### On the biaxial strain in the (001) plane required for a given band gap of GeO2 (C2/c)

To find the biaxial strain in the (001) plane at which GeO2 (C2/c) has a band gap of 3.317 eV (within 0.005 eV), I ran a series of PBE calculations in CP2K. Please keep in mind that only -0.8, 0, +0.8 and +1.6 % can be computed. Intermediate settings are not accessible.

At +1.6 %, the calculation gives 3.239 eV. Since the starting point was an extreme setting and the result was too low, the search can only move in one direction. The next candidate is +0.8 %, and it yields 3.283 eV.

A straight line through the last two runs reaches the target at about +0.18 %. The nearest available setting is 0 %, which gave 3.318 eV. With the result inside the tolerance, the search stops at this point.

For reference, the table below lists all runs described above, in the order in which they were made.

```
strain (%)  band gap (eV)
1.6                 3.239
0.8                 3.283
0                   3.318
```